The task was to identify which of 11 crystals of space group I-4m2 has a volume per atom of 21.3 Å³ within 0.4 Å³. The volume per atom was computed successively for individual candidates with PET-OMat-S+D3(BJ) in UPET.

The following table gives the known mean atomic mass of each candidate.

\begin{tabular}{lr}
\hline
candidate & mean atomic mass (u) \\
\hline
Zn4CdSe5 & 77 \\
Al2GaAsP2 & 43 \\
Si4GeC5 & 25 \\
Cd5TeSe4 & 101 \\
Zn3TeSe2 & 80 \\
Hg3Te2Se & 156 \\
Al3SbAs2 & 59 \\
Al3SbP2 & 44 \\
Cd3TeSe2 & 104 \\
In5As4P & 90 \\
Zn2HgTe2Se & 111 \\
\hline
\end{tabular}

Earlier results for crystals of space group I-4m2 show that those with a higher mean atomic mass mostly have a larger volume per atom. This trend was used to guide the choice among the candidates.

The calculation for Hg3Te2Se, taken first, gives 33.3 Å³. The value lies above the target. The next candidate, Zn4CdSe5, has a lower mean atomic mass of 77 u and gives 23.8 Å³. Linear estimation from the two most recent results points to a mean atomic mass of about 56 u. Among the remaining crystals, Al3SbAs2, with 59 u, is closest and gave 24.8 Å³. The value for Al3SbAs2 departs further from the target, against the expected trend, so the mean atomic mass evidently does not determine the outcome alone. To lower the result, we selected a crystal with a lower mean atomic mass: Al2GaAsP2, at 43 u. Its calculation yields 21.0 Å³. The result lies within the tolerance, and this crystal is therefore the one sought.